MACE-MPA-0 calculations in MACE 0.3.16 are used to find the strain along [110] under uniaxial stress at which K3TaNb2O9 (P4mm) has a mean nearest-neighbour distance of 2.134 Å, to within 0.001 Å. Calculations can be done at 0, +1, +2 and +3 % only.

At +3 % the calculation gives 2.138 Å. The last result is too high, and stretching a crystal usually moves its atoms apart. The next run therefore uses +1 % and gives 2.128 Å. From a linear estimate, the target lies at about +2.2 %. Running the nearest setting, +2 %: 2.134 Å. That lies close enough to the target of 2.134 Å, and the search stops here after three runs.

All runs described above are listed below in the order in which they were made.

```
strain (%)	mean nearest-neighbour distance (Å)
3	2.138
1	2.128
2	2.134
```